Setting the strain normal to the plane of GeTe (R3m) by varying the biaxial strain in the (0001) plane

We search for the biaxial strain in the (0001) plane that sets the strain normal to the plane of GeTe (R3m) to 1.5 % within 0.1 %. Each run uses PBEsol in GPAW. Calculations are available only at -1.6, -0.8, +0.8 and +1.6 %.

We begin with +1.6 %, which gives -1.4 %. The result to date is too low. The next step follows from the fact that a crystal that is stretched in a plane usually gets thinner across it. Setting -0.8 % gives 0.7 %. Fitting a straight line to the last two points gives roughly -1.71 %. The nearest setting we can use is -1.6 %. It returns 1.5 %. This agrees with the target within the tolerance, and the search ends.